The aim is to identify, among 11 crystals of two elements, one whose density of states near the Fermi level equals 1.153 states/eV per atom within 0.020 states/eV per atom. Each candidate is calculated separately in GPAW using PW91. The structural parameters on which these values rest were obtained in an earlier relaxation with r2SCAN. The values of the mean atomic mass, known beforehand for all candidates, are given in the table below.

| candidate | structure | mean atomic mass (u) |
|---|---|---|
| MgAg | Cmcm | 66.09 |
| Ta3Cu | Cu3Au type | 151.60 |
| ZrN | NiAs type | 52.62 |
| Nb2Se5 | I4/mmm | 82.95 |
| HfN | NiAs type | 96.25 |
| WB | Cmcm | 97.33 |
| Si9C | Cm | 26.48 |
| Ru2B3 | P6_3/mmc | 46.91 |
| WAs | I4_1md | 129.38 |
| MoN | P6_3/mmc | 54.98 |
| Ga3Pt2 | P-3m1 | 119.87 |

The search is guided by earlier results for crystals of two elements: in these, a higher mean atomic mass is mostly accompanied by a higher density of states near the Fermi level.

1. For the first candidate, Ga3Pt2, the calculation yields 0.231 states/eV per atom.
2. With the value too low, Ta3Cu is chosen next for its higher mean atomic mass of 151.60 u. The calculation returns 1.151 states/eV per atom.

This is close enough to the target of 1.153 states/eV per atom, and the search concludes with this crystal after two runs.